Which of 11 crystals that contain niobium has a maximum zone-centre phonon frequency without LO shift of 729.0 cm⁻¹, within 20.0 cm⁻¹? The maximum zone-centre phonon frequency without LO shift is calculated for one candidate at a time, with PET-OMat-S in UPET 0.3.1. For all candidates, the mean atomic mass is known in advance. The values are as follows.

```
candidate	structure	mean atomic mass (u)
Ta3NbC2N2	P3m1	85.97
NbAlCu2	P4/mmm	61.75
TaNb4N5	Amm2	62.26
Hf2NbVO8	Pmm2	52.40
TaNb	Cmmm	136.93
TaNbW2Si5	Cm	86.88
Zr4NbCrN6	P-3m1	49.49
Nb3CN2	C2/m	53.12
Li2NbSbO6	R-3	32.45
HfNbV2O8	C2/m	41.77
HfTi2Nb3C6	C2/m	52.08
```

The search was guided by earlier results for crystals that contain niobium. In these, the maximum zone-centre phonon frequency without LO shift is mostly lower where the mean atomic mass is higher.

The first calculation, for TaNb4N5, gives 569.4 cm⁻¹. The result is too low. The next crystal, Li2NbSbO6, has a lower mean atomic mass of 32.45 u. It yields 806.4 cm⁻¹. The last two results define a straight line. It reaches the target near a mean atomic mass of 42.19 u. HfNbV2O8, with 41.77 u, is closest. It yields 715.9 cm⁻¹. This crystal is therefore the one sought.